## Worked exercise: screening cadmium-doped crystals for a given change in volume per atom

We searched among 10 cadmium-doped crystals for one with a change in volume per atom of 1.24 %, within 0.10 %, calculating the change in volume per atom of one candidate at a time with SevenNet-l3i5 in SevenNet. The distance to the site's neighbours of each candidate was already known from earlier calculations and is listed below.

| candidate | crystal structure | defect | mean distance to neighbours (Å) |
|---|---|---|---|
| Ga4Sb3P | P-43m | Cd-doped, cell of 32 atoms | 2.742 |
| ZnGeO3 | Pnma | Cd-doped, cell of 40 atoms | 2.235 |
| MnS | R-3m | Cd-doped, cell of 28 atoms | 2.678 |
| AlGa2InO6 | R3 | Cd-doped, cell of 40 atoms | 2.301 |
| Y3In2N5 | R-3m | Cd-doped, cell of 30 atoms | 2.467 |
| Al2In2AsP3 | R3m | Cd-doped, cell of 32 atoms | 2.608 |
| Ni2AuSn | P4/mmm | Cd-doped, cell of 32 atoms | 2.813 |
| Li2O | R-3m | Cd-doped, +1.6% biaxial strain in the (111) plane, cell of 24 atoms | 2.240 |
| TlBi2 | P6/mmm | Cd-doped, cell of 36 atoms | 3.677 |
| AlGaO3 | Cm | Cd-doped, cell of 30 atoms | 2.102 |

Earlier data on cadmium-doped crystals showed a larger distance to the site's neighbours mostly paired with a smaller change in volume per atom. The next candidate was chosen with this in mind.

For the first candidate, Cd-doped TlBi2, the calculation gave -0.10 %.

The value lay below the target, so the search moved to a smaller distance to the site's neighbours. For Cd-doped Ga4Sb3P, with 2.742 Å, the calculation gave 1.20 %.

With the value inside the tolerance around the target of 1.24 %, this crystal was the answer, found after two runs.